This memo describes a search for the biaxial strain in the (001) plane at which Ti3MoSi2C6 (C2) has a density of 4.218 g/cm³, with a tolerance of 0.006 g/cm³. The calculations use SevenNet-0 in SevenNet 0.13.0. Only the following settings can be evaluated: -2, -1, 0, +1 and +2 %.

The first run, at -1 %, gives 4.230 g/cm³. With the result too high, the next setting is chosen on the side indicated by physics: stretching a crystal usually lowers its density. The run at +1 % returns 4.167 g/cm³.

The target lies between the results at -1 % and +1 %, so the next run is made at 0 %, between the two. It gives 4.200 g/cm³. Although the results for -1 % and 0 % enclose the target of 4.218 g/cm³, neither lies within the tolerance, and no setting between them is available. The closest result is 4.230 g/cm³, obtained with -1 %. A linear estimate puts the required setting at about -0.6 %.

All runs discussed in the preceding text are summarized in the table below, in order of execution.

```
strain (%)  density (g/cm³)
-1                    4.230
1                     4.167
0                     4.200
```